A target effective hole mass among crystals that contain barium

Calculations with r2SCAN in VASP 6.6.1 search 15 crystals that contain barium for an effective hole mass of 1.069 mₑ, within 0.050 mₑ. One candidate is calculated at a time. Earlier calculations provide the band gap of all candidates. They are collected in the table below.

```
candidate         structure  band gap (eV)
BaPtS3             P6_3/mmc           0.92
BaAg2SnS4              I222           0.83
BaCaTi2O6              Amm2           2.50
CsBaI3                 Cmcm           4.15
Ba2SrHf4SnO12        I4/mmm           3.92
BaTiSe3                P3m1           0.66
Ba3In2S3O3             Imm2           1.03
Ba2Cu3AgO4             C2/m           1.92
BaSi6N8                Imm2           3.77
BaSbH                   R3m           0.65
Ba4PdO6                R-3c           1.62
BaCaCu4O4             I-4m2           1.89
Ba2Sr2P2O            I4/mmm           0.93
BaSrSn         half-Heusler           0.52
BaCaTiO4               I4mm           2.21
```

Earlier results for crystals that contain barium suggest a rule. A larger band gap mostly comes with a larger effective hole mass. Candidates were chosen with this in mind.

1. The first candidate is BaCaTi2O6. Its effective hole mass is 1.290 mₑ.
2. The result is too high. The next crystal, BaCaTiO4, has a smaller band gap of 2.21 eV. It yields 1.341 mₑ.
3. The result for BaCaTiO4 moved away from the target. This goes against the rule of thumb. The band gap is not all that counts. The search continues. Since the value is too high, we move to a crystal with a smaller band gap, namely Ba2Cu3AgO4 at 1.92 eV. Its result is 1.052 mₑ.

This is the crystal that was looked for. No further crystals were checked.